Searching among crystals that contain carbon for a given density

Using GFN1-xTB in tblite, we calculate the density of 10 crystals that contain carbon one at a time until one reaches 3.73 g/cm³, within 0.10 g/cm³. The mean atomic mass is already known for every candidate and is listed below:

| candidate | mean atomic mass (u) |
|---|---|
| SiGe3PbC5 (R3m) | 51.32 |
| V5CN4 (I4/m) | 32.27 |
| Si2C3 (R-3m) | 18.44 |
| Si3PbC4 (Amm2) | 42.44 |
| Si3GeC4 (R3m) | 25.62 |
| Ti2VCN2 (Imm2) | 31.12 |
| ZrSi4Ge2C3 (P3m1) | 38.49 |
| HfTi5C3N3 (Cm) | 41.32 |
| Si6SnC3 (Cm) | 32.33 |
| Si3Ge3PbC (Pmm2) | 65.17 |

Earlier results for crystals that contain carbon show that those with a higher mean atomic mass mostly have a higher density, and we use this to guide the choice of the next candidate.

The search starts with V5CN4, for which the result is 6.41 g/cm³. That is too high, so the next candidate should have a lower mean atomic mass: Si2C3, with 18.44 u, which gives 2.96 g/cm³. A straight line through the last two results puts the target at a mean atomic mass of about 21.53 u. Of the candidates left, Si3GeC4 comes nearest with 25.62 u, and it gives 3.69 g/cm³. The search is thus finished after three runs, since this crystal is the one we set out to find.